The aim is to identify the pressure for which the elastic constant C11 of ZnCu (CsCl type) equals 184.70 GPa to within 5.00 GPa. This is addressed by calculations with Quantum ESPRESSO at the PBEsol level. The set of settings for which runs are possible is limited to 0, 2.5, 5 and 10 GPa.

The initial run is performed at 5 GPa and gives 175.41 GPa.
With the value too low and the direction of change not yet known, a second setting, 0 GPa, is tried. This gives 150.85 GPa.
Since the previous step was in the wrong direction, a run on the other side is made at 10 GPa, yielding 199.20 GPa.
No setting was found within the tolerance. The target, 184.70 GPa, falls between the values for the neighbouring settings 5 GPa and 10 GPa, of which 5 GPa comes closest with 175.41 GPa. A straight line between them gives the target at approximately 7.0 GPa.

For reference, the full sequence of runs is provided in the table that follows.

```
pressure (GPa)  C11 (GPa)
5                  175.41
0                  150.85
10                 199.20
```